### Finding the biaxial strain in the (001) plane that gives SnO2 (I4_1/amd) a chosen minimum direct gap

The goal is to find the biaxial strain in the (001) plane that gives SnO2 (I4_1/amd) a minimum direct gap of 1.829 eV, within 0.006 eV. Calculations with PBEsol in the unnamed code are used for this. The set of possible settings is -1.2, 0, +1.2 and +2.4 %, and no others can be run.

At 0 %, the first run gives 1.909 eV. So far the value is too high. A single run cannot show the direction. The next run is at +1.2 %. It gives 1.866 eV. The last two runs define a straight line. This line reaches the target at roughly +2.2 %. The run at the nearest setting, +2.4 %, gives 1.825 eV. The target of 1.829 eV is met within the tolerance. The search took three runs.